The aim is to find, among 12 crystals that contain arsenic, a crystal whose band gap is 1.4 eV to within 0.1 eV. Each candidate is calculated in turn with SCAN using GPAW. These calculations start from structures that had already been relaxed with PBE. For all candidates the mean atomic mass is known in advance, as shown in the following table.

| candidate | structure | mean atomic mass (u) |
|---|---|---|
| La2Be3As4 | P-6m2 | 67.17 |
| BaCd2As2 | P-3m1 | 102.40 |
| Al2GaSb2As | P3m1 | 73.69 |
| TaNbAsP | Imm2 | 94.94 |
| LiAsF6 | R-3 | 24.48 |
| GaInAs2 | Cm | 83.60 |
| Al4SbAsP2 | Cm | 45.82 |
| Ga4InAs5 | Imm2 | 76.83 |
| KAs4IO6 | P6/mmm | 46.81 |
| Al3As2P | Cm | 43.63 |
| AlGa2SbAs2 | P3m1 | 73.01 |
| Al2SbAs | P-4m2 | 62.66 |

Earlier results for crystals that contain arsenic show that those with a higher mean atomic mass mostly have a smaller band gap, which helps guide the choice of the next candidate. TaNbAsP was calculated first and gives a band gap of 0.0 eV. The value falls short, so the next choice is Ga4InAs5, whose mean atomic mass of 76.83 u is lower. Its result is 0.2 eV. That is too low, so the next candidate should have a mean atomic mass that is lower: Al2SbAs, with 62.66 u. It gives 1.4 eV. This is the one we were after, which ends the search after three runs.